### Searching crystals of space group C2/m for a given bulk modulus

The question now is which of 9 crystals of space group C2/m has a bulk modulus of 79 GPa, to within 5 GPa. I calculate the bulk modulus with PET-MAD-S 1.6 in UPET 0.3.1, one candidate at a time.

From earlier calculations I already know the volume per atom of each candidate:

```
candidate,volume per atom (Å³)
AlGaS3,18.977
NbAs2,18.370
Cu5AuSn6,19.406
V2SeS,14.518
BaW2S6,25.398
Ta3NbC4,11.146
Mg2TaN3,10.400
Ca3ZrHf2N6,13.008
Sn7Se5S2,26.649
```

Among crystals of space group C2/m, a larger volume per atom has mostly gone with a lower bulk modulus in earlier results, so I let that steer the search.

1. The first candidate is Ta3NbC4. It gives 248 GPa.
2. Too high, then. I move to BaW2S6, whose volume per atom is larger at 25.398 Å³, and get 54 GPa.
3. The result is too low. The next candidate should have a smaller volume per atom, so I take Cu5AuSn6, with 19.406 Å³, and obtain 84 GPa.

This is near enough to 79 GPa, and I take this crystal as the one sought.